For MgZnO2 (R-3m), we want the biaxial strain in the (0001) plane that gives a band gap of 2.648 eV within 0.020 eV. Calculations with PBE+D3(BJ) in ABINIT 10.8.3 settle this. Structure relaxation had been done separately, with PBEsol. We can run the calculations at -2.4, -1.2, 0, +1.2 and +2.4 %, and at no other settings.

The first run, at −1.2 %, gives 2.719 eV. This is too high, and one run does not tell us which way to go. A second run at 0 % gives 2.642 eV. This is within the tolerance, so the search ends here.